The aim is the biaxial strain in its plane at which Sb2Te3 (single layer) has a film height of 7.275 Å (tolerance 0.007 Å). Runs were done with LDA in GPAW 26.7.0. The setting can only take the values -1, -0.5, 0, +0.5 and +1 %.

Starting at +0.5 % gives 7.254 Å.

Below the target, and one run cannot tell which way to move. At +1 %: 7.217 Å.

A straight-line estimate through the last two runs gives about +0.22 %. Running the nearest setting, 0 %, yields 7.291 Å.

The search ends without a setting inside the tolerance. 7.275 Å lies between the results of the neighbouring settings 0 % and +0.5 %. Of the two, 0 % is closer, with 7.291 Å. Drawing a straight line between both results gives about +0.22 % at the target.